## Finding the thickness of a film with (10-11) faces at which ZrB2 (P6/mmm) reaches a target mean nearest-neighbour distance

We determine at what thickness of a film with (10-11) faces the mean nearest-neighbour distance of ZrB2 (P6/mmm) comes to 2.027 Å within a tolerance of 0.002 Å. The calculations are carried out with r2SCAN+SOC in the unnamed code. Only the settings 6.5, 8.6, 10.8 and 12.9 Å are admissible in the runs, which means that the search proceeds over these values alone.

A first calculation at 8.6 Å gives a value of 2.014 Å. Since the value is too low and a single point cannot indicate which way to proceed, a second run at 6.5 Å follows. It gives 2.001 Å.

The last step went the wrong way, so the next run is made on the other side, at 12.9 Å, and gives 2.032 Å. The target lies between the results at 8.6 Å and 12.9 Å, so the next run is made at 10.8 Å, between these two settings. It gives 2.026 Å. This lies within the tolerance around the target of 2.027 Å, so the search ends here after four runs.